### Finding the biaxial strain in the (001) plane that gives AlInAs2 (P-4m2) a chosen minimum direct gap

At what biaxial strain in the (001) plane does the minimum direct gap of AlInAs2 (P-4m2) reach 0.660 eV, to within 0.005 eV? We answer this with LDA calculations in CP2K. Since calculations could be done at -2.4, -1.2, 0, +1.2 and +2.4 % only, the question must be answered among these values.

A first calculation at 0 % yields 0.690 eV. This is too high, and a single run does not tell us which way to move, so a second run is made at +2.4 %. It gives 0.624 eV. From a straight line through the two latest points, the target should lie at roughly +1.1 %. A run at +1.2 %, the nearest setting to this, yields 0.659 eV. Since this is within the tolerance of the target value, the search is complete after three runs.